Question: at which share of Bi replaced by Sb does the volume per atom of LaBi (rock salt) reach 35.300 Å³, within 0.090 Å³? Calculations with PET-OMat-S in UPET answer it. Runs are available only at 0, 25, 50, 75 and 100 %.

At 75 %, the first run gives 35.583 Å³.
The result is too high. One point does not give a direction. So the next run is at 50 %, giving 36.049 Å³.
A linear estimate from the last two runs puts the target at about 90 %. The next run is at 100 %, the nearest setting. Result: 35.111 Å³.
No available setting hits 35.300 Å³. Between 75 % and 100 % the result crosses the target, but both ends fall outside the tolerance. Nearest: 100 %, 35.111 Å³. Straight-line estimate: about 90 %.